Problem: at which biaxial strain in the (001) plane does the density of states near the Fermi level of VW (Cmmm) reach 0.912 states/eV per atom, to within 0.003 states/eV per atom? This is answered by calculations with PBE in Quantum ESPRESSO. The runs are restricted to -4.5, -3, -1.5 and 0 %, and no other settings are available.

At −4.5 % the result is 0.790 states/eV per atom. Since the first run was already at an end of the range and came out too low, all remaining settings lie on one side. −3 % is next and gives 0.856 states/eV per atom. A straight line through the two latest results meets the target near −1.7 %, so the next run is at −1.5 %: 0.904 states/eV per atom. Not far enough yet. Going on to 0 % gives 0.912 states/eV per atom. The result agrees with the target of 0.912 states/eV per atom within the tolerance, so no further runs are needed.